**Search over pressure for a target lattice parameter b of SeSI4 (Cmmm)**

At which pressure does the lattice parameter b of SeSI4 (Cmmm) reach 10.781 Å, within 0.020 Å? Calculations with rev-vdW-DF2 in VASP are used to find it. The choice of setting is restricted to 0, 0.5, 1 and 2 GPa.

Starting at 0 GPa gives 11.073 Å.

Pressure usually shortens the lattice parameters. With the value too high, 0.5 GPa is the next setting, and it yields 10.909 Å.

A linear estimate from the last two runs puts the target near 0.89 GPa. The next run is at 1 GPa, the closest setting available, and gives 10.783 Å.

This matches the target within tolerance. Three runs in total.

The table lists every run above in the order of execution.

| pressure (GPa) | b (Å) |
|---|---|
| 0 | 11.073 |
| 0.5 | 10.909 |
| 1 | 10.783 |